Calculations with MACE-MPA-0 in MACE, performed for one candidate at a time, were used to find which of 9 crystals that contain copper has a minimum optical phonon frequency of 42.0 cm⁻¹, within 3.0 cm⁻¹. Earlier calculations provide the bulk modulus for every candidate, as given below.

```json
[
  {"candidate": "CuAuSn2 (P-6m2)", "bulk modulus (GPa)": 70.5},
  {"candidate": "CdCu2SnO4 (C2/m)", "bulk modulus (GPa)": 93.4},
  {"candidate": "AlCuO2 (R3m)", "bulk modulus (GPa)": 111.5},
  {"candidate": "CoNi2Cu (Cmmm)", "bulk modulus (GPa)": 192.4},
  {"candidate": "GaInCu2O4 (P-3m1)", "bulk modulus (GPa)": 129.0},
  {"candidate": "CuAu3Sn4 (P-3m1)", "bulk modulus (GPa)": 71.3},
  {"candidate": "MgCd2CuO4 (P3m1)", "bulk modulus (GPa)": 94.0},
  {"candidate": "NiCu2Pt (I4/mmm)", "bulk modulus (GPa)": 167.5},
  {"candidate": "CdCu2SnO4 (P-3m1)", "bulk modulus (GPa)": 99.2}
]
```

Earlier results for crystals that contain copper show that those with a higher bulk modulus mostly have a higher minimum optical phonon frequency, and this trend guided the choice of candidates.

We began with CoNi2Cu, whose minimum optical phonon frequency comes out as 117.4 cm⁻¹.

Next, AlCuO2 was chosen for its lower bulk modulus of 111.5 GPa, since the previous value was too high. It yields 101.3 cm⁻¹.

With the value above the target, we turned to CuAuSn2, whose bulk modulus is lower at 70.5 GPa, giving 40.8 cm⁻¹.

The search among crystals stopped here, with the sought crystal identified after three runs.